In-plane stress of HgCdTe2 (P3m1) as a function of biaxial strain in the (0001) plane

We seek the biaxial strain in the (0001) plane at which HgCdTe2 (P3m1) has an in-plane stress of -0.785 GPa, to within 0.100 GPa. The in-plane stress is calculated with PBEsol using GPAW. Consider only -2, -1, +1 and +2 %, since runs at any other setting are not possible here.

A first calculation at -2 % gives -1.569 GPa.

With the value too low, the next setting is chosen on the side indicated by the fact that more stretching needs more tensile stress. This is -1 %, and the result is -0.779 GPa.

This meets the target of -0.785 GPa within the tolerance. The search ends after two runs.

The exact value -0.785 GPa corresponds, by interpolation between runs, to about -1.01 %.